Goal: an in-plane stress of -1.9 GPa for TiSi2O6 (C222), within 0.2 GPa, by choice of biaxial strain in the (001) plane. The runs are done with PBEsol in CP2K. The choice of settings is limited to -2, -1, +1 and +2 %.

At +1 %, the first calculation yields 1.0 GPa. So far the result is too high. We know that more stretching needs more tensile stress. This points to -1 % as the next setting, which gives -1.0 GPa.

From the last two runs, a linear estimate gives roughly -1.9 %. The nearest setting is -2 %, with a result of -2.0 GPa. This meets the target of -1.9 GPa within the tolerance, and the search stops.

All runs from this section are collected in the following table in the order they were carried out.

```
strain (%)  in-plane stress (GPa)
1                             1.0
-1                           -1.0
-2                           -2.0
```